So here's the problem: of 12 films with (10-10) faces, which one has a surface energy of 2.79 J/m², to within 0.08 J/m²? We'll compute the surface energy one candidate at a time, with r2SCAN in the unnamed code. We can start from what earlier calculations tell us, namely the mean nearest-neighbour distance of each candidate:

```
candidate,crystal structure,film,mean nearest-neighbour distance (Å)
AlP(10-10),wurtzite,16.7 Å,2.3388
CsCaBr3(10-10),P6_3/mmc,13.4 Å,3.0549
CaGa2(10-10),P6_3/mmc,3.8 Å,2.6393
ZrTi2N3(10-10),P-3m1,5.3 Å,1.9474
ScOs2(10-10),P6_3/mmc,13.4 Å,2.6313
Ti2O(10-10),CdI2 type,7.7 Å,2.0607
CrAg2O2(10-10),P-3m1,7.6 Å,2.0416
Mg2SnS3(10-10),P-3m1,9.8 Å,2.4837
Pd(10-10),hcp,14.1 Å,2.6910
MnInCu4(10-10),P6_3mc,12.7 Å,2.5354
ZnGaAu(10-10),P-62m,18.8 Å,2.6374
BaNaP(10-10),P-62m,13.6 Å,3.0432
```

Among films with (10-10) faces, a larger mean nearest-neighbour distance has mostly gone with a lower surface energy in earlier results, so we can use the mean nearest-neighbour distance as a guide.

Let's begin with ScOs2(10-10). Its surface energy is 2.65 J/m². The result is below the target, so we pick a crystal with a smaller mean nearest-neighbour distance, namely MnInCu4(10-10) at 2.5354 Å, and get 1.43 J/m². Against what the rule of thumb suggests, MnInCu4(10-10) takes us further from the target, which shows the mean nearest-neighbour distance isn't the whole story. We're under the target, so the next candidate should have a smaller mean nearest-neighbour distance. CrAg2O2(10-10) has 2.0416 Å, and it comes out at 1.21 J/m². The rule of thumb doesn't hold for CrAg2O2(10-10): the result got further from the target, so other things matter besides the mean nearest-neighbour distance. Since that's too low, we look for a smaller mean nearest-neighbour distance. For ZrTi2N3(10-10) the mean nearest-neighbour distance is 1.9474 Å, and the result is 2.75 J/m². So this crystal is the match, and the search ends after four runs.